I want to find the share of Al replaced by In at which AlCuO2 (R-3m) has a longitudinal speed of sound of 7.4 km/s, to within 0.1 km/s. The runs use PET-OMAD-S in UPET. Runs are possible only at the following settings: 0, 33.3, 66.7 and 100 %.

At 33.3 % the result is 6.5 km/s.

Too low so far. Since a single run gives no direction, a second one follows at 100 %, with 5.2 km/s.

This made things worse, so I switch to the other side and run at 0 %, which gives 7.4 km/s.

This lies within the tolerance of the target, so the search ends here.